**Crystals that contain zinc: screening by density**

This entry looks for a density of 6.4 g/cm³, to within 0.2 g/cm³, among 11 crystals that contain zinc, calculating one candidate at a time with vdW-DF-cx in SIESTA. Known mean atomic mass for all candidates:

| candidate | mean atomic mass (u) |
|---|---|
| ZnCdSe2 (R3m) | 83.9 |
| Mg2ZnCdO4 (P3m1) | 36.3 |
| MgZnO2 (Cm) | 30.4 |
| ZnCdBi4 (F222) | 169.0 |
| ZnPb2Te3 (P-3m1) | 143.8 |
| Nb3Zn (Pmm2) | 86.0 |
| MgZn3Te4 (P3m1) | 91.4 |
| MgZnTe2 (R3m) | 86.2 |
| ZnSnO2 (P2_1/m) | 54.0 |
| CaZn2Cu3 (Cmmm) | 60.2 |
| BaZnAsF (P4/nmm) | 74.2 |

For crystals that contain zinc, past results show a higher mean atomic mass usually together with a higher density. Candidates are picked accordingly.

Nb3Zn is calculated first and gives 8.5 g/cm³.

Above target, so the next pick is MgZnO2, whose mean atomic mass, 30.4 u, is lower. Result: 4.2 g/cm³.

A linear estimate from the last two results places the target near a mean atomic mass of 58.8 u. The closest remaining candidate is CaZn2Cu3 (60.2 u), which gives 6.4 g/cm³.

Close enough to 6.4 g/cm³. This crystal is the one, found after three runs.